## Adjustment of the biaxial strain in the (100) plane to reach a chosen minimum direct gap for Ga2O3 (C2/m)

Target: a minimum direct gap of 2.18 eV for Ga2O3 (C2/m), within 0.01 eV. The setting varied is biaxial strain in the (100) plane, and each run is carried out with PBE+D3(BJ) in SIESTA. The crystal structures were relaxed beforehand with PBEsol. No intermediate settings are available, as runs are limited to -2, -1, 0, +1 and +2 %.

Starting at 0 % gives a value of 2.23 eV.
Too high. A single run cannot indicate the direction of change, so we try +1 % next, which gives 2.19 eV.
The result is close enough to 2.18 eV, and the search stops here after two runs.